Using SIESTA with vdW-DF-cx, we looked for the strain along [010] under uniaxial stress at which NiPtSi2 (Pmn2_1) attains a uniaxial stress of 2.14 GPa, accepting results within 0.50 GPa. Runs are available at -3, -1.5, +1.5 and +3 % and at no other settings.

Our first calculation was done at +3 %. It yields 4.13 GPa. The value so far is too high. Since more stretching needs more tensile stress, the next run moved to -1.5 %, which gave -3.02 GPa. Following a straight line through the two most recent runs, we expect the target around +1.7 %. At +1.5 %, the nearest available setting, we obtain 2.31 GPa. The result falls within the tolerance, so this setting is the one we keep.

We list the complete sequence of runs below, from first to last.

```
strain (%)  uniaxial stress (GPa)
3                            4.13
-1.5                        -3.02
1.5                          2.31
```